### The density of crystals that contain niobium: a search for a target value

The question is this. Which of 11 crystals that contain niobium has a density of 7.46 g/cm³, within 0.07 g/cm³? The density is calculated for one candidate at a time, with SevenNet-l3i5+D3(BJ) in SevenNet.

The mean atomic mass requires no new calculation. The table shows it for every candidate.

| candidate | structure | mean atomic mass (u) |
|---|---|---|
| Li2TaNbO6 | C2 | 38.37 |
| NbRhSi | half-Heusler | 74.63 |
| Li2MgNb2O7 | I4/mmm | 28.00 |
| RbLiTaNbO6 | R3m | 46.23 |
| Nb2O5 | Pbam | 37.97 |
| Sr2NbAlO6 | P4/mmm | 39.11 |
| LiNbO3 | R-3c | 29.57 |
| NaLiNbSbO6 | R3 | 34.06 |
| Sr2ScNbO6 | P4/mmm | 40.91 |
| K2TaNbO6 | P4mm | 44.80 |
| ScNbO4 | P-4m2 | 33.64 |

We draw on earlier results for crystals that contain niobium. In these, a higher mean atomic mass usually comes with a higher density. The search is guided accordingly.

We begin with RbLiTaNbO6. The result is 5.83 g/cm³.

The result lies below the target. We therefore turn to a crystal with a higher mean atomic mass: NbRhSi, at 74.63 u. Its value is 7.46 g/cm³.

The result matches the target of 7.46 g/cm³. This crystal is the one sought.